### Na2SO (P31m): the biaxial strain in the (0001) plane for a given density

This search looks for the biaxial strain in the (0001) plane that gives Na2SO (P31m) a density of 2.133 g/cm³ ± 0.007 g/cm³. The runs are made with PBE in VASP 6.6.1. The available settings are limited to -2, -1, 0, +1 and +2 %.

The search begins at 0 %, which gives 2.170 g/cm³. So far the value is too high. It is known that stretching a crystal usually lowers its density. This points to +2 % as the next setting. The result is 2.104 g/cm³.

A straight line through the last two runs reaches the target near +1.1 %. The nearest available setting is +1 %, which gives 2.137 g/cm³. This meets the target of 2.133 g/cm³. The search took three runs.

Below is every run from this search, earliest first.

```
strain (%)  density (g/cm³)
0                     2.170
2                     2.104
1                     2.137
```